### Hf2Ge (I4/mcm): finding the biaxial strain in the (001) plane that gives a chosen product of resistivity and mean free path

For Hf2Ge (I4/mcm), the product of resistivity and mean free path depends on the biaxial strain in the (001) plane. Runs with PBEsol in the unnamed plane-wave code are used to find where it equals 17.03 ×10⁻¹⁶ Ω m², within 0.08 ×10⁻¹⁶ Ω m². Only the settings -0.75, 0, +0.75 and +1.5 % can be computed.

We begin at 0 %. The result is 17.66 ×10⁻¹⁶ Ω m². With the value above the target, a probe at +1.5 % follows. It returns 18.59 ×10⁻¹⁶ Ω m². By a linear estimate, the target lies at about −1.02 %. The closest setting we can use is −0.75 %, which gives 17.06 ×10⁻¹⁶ Ω m². This meets the target of 17.03 ×10⁻¹⁶ Ω m² within the tolerance. The search stops after three runs.